In this exercise, we look for the biaxial strain in the (001) plane at which In4Ni6AgPd (Pmm2) has a volume per atom of 17.413 Å³, to within 0.020 Å³. The calculations use PBE in the unnamed code. Keep in mind that runs exist for 0, +0.75, +1.5 and +2.25 % only.

Starting at 0 %, we obtain 16.984 Å³. We move to +0.75 %, since the value so far is too low and stretching a crystal usually gives it more volume. This run gives 17.127 Å³. A straight line through the last two runs reaches the target at about +2.25 %. The nearest available setting is +2.25 %, which gives 17.422 Å³. This lies within the tolerance of the target, so no further runs are needed.